**Tuning the static permittivity of Li2O (antifluorite) by biaxial strain in the (001) plane**

Li2O (antifluorite), static permittivity. Want 8.1, within 0.1. Will scan biaxial strain in the (001) plane. PBEsol calculations in Quantum ESPRESSO. We can compute at 0, +1.2, +2.4 and +3.6 % and at no other settings.

Run 1, at 0 %, gives 7.4. The first run used the setting at one end of the range. Its value was too low. Only settings on one side are left, so +2.4 % is next. It gives 8.1. The result is within the tolerance. The search is finished after two runs.